Screening crystals that contain gallium for a target minimum optical phonon frequency

To find which of 9 crystals that contain gallium has a minimum optical phonon frequency of 49.71 cm⁻¹ within 3.00 cm⁻¹, I calculated the minimum optical phonon frequency for one candidate at a time with r2SCAN+D3(BJ) in GPAW 26.7.0.

From earlier calculations we already know the bulk modulus of each candidate:

```
candidate  structure  bulk modulus (GPa)
GaInS2         P-6m2               34.16
AlGaSbP         Pmm2               71.79
GaIn3Se4        P3m1               27.63
GaBP2          P-4m2              123.14
GaSe             R3m               32.87
AlGaInP3        P3m1               84.18
AlGaInSb3       P3m1               52.30
GaIn3Te4        P3m1               22.52
GaP         wurtzite               93.17
```

What helps in picking candidates is that, for crystals that contain gallium, earlier results mostly pair a higher bulk modulus with a higher minimum optical phonon frequency.

1. The first candidate is GaBP2, and its minimum optical phonon frequency comes out at 175.41 cm⁻¹.
2. Too high. A lower bulk modulus should help, so GaSe is next, with a bulk modulus of 32.87 GPa, and it gives 59.45 cm⁻¹.
3. The linear estimate through the last two runs is a bulk modulus near 25.29 GPa. The best match left is GaIn3Se4, with 27.63 GPa, giving 18.44 cm⁻¹.

The search stops here with nothing found. Based on the runs so far and the rule used to pick candidates, the bulk modulus of the crystal we are looking for has to be between 27.63 GPa and 32.87 GPa. Of the candidates not yet tried, none lands inside that window. For reference, the best we saw was 59.45 cm⁻¹ for GaSe.